The question is at which biaxial strain in its plane the mean nearest-neighbour distance of GaInS2 (single layer) reaches 2.432 Å, within 0.003 Å. I answered it with calculations using r2SCAN in GPAW. Runs were only possible at -3, -1.5, 0, +1.5 and +3 %, so the answer is limited to those points.

At 0 %, the first calculation comes out at 2.438 Å.

Given that stretching a crystal usually moves its atoms apart and that the result is too high, -1.5 % is next. That run returned 2.424 Å. Since -1.5 % and 0 % are adjacent settings and their results straddle 2.432 Å without either landing within tolerance, there is nothing more to try. The nearest is 0 %, giving 2.438 Å. Drawing a straight line between the two gives about -0.6 %.